The aim here is to find the strain along [001] under uniaxial stress that gives BaAl4 (I4/mmm) a volume per atom of 23.857 Å³, within 0.020 Å³. I ran the calculations with r2SCAN in GPAW. Runs can be done at -1.5, -0.75, 0, +0.75 and +1.5 % and at no other setting.

I began with a run at 0 % and got 23.700 Å³. The value so far is too low. Since stretching a crystal usually gives it more volume, I moved to +1.5 %, which gave 23.862 Å³. Since this lies within the tolerance, no further runs were needed. The search took two runs in total. Between the runs, an interpolation puts the exact value of 23.857 Å³ at about +1.454 %.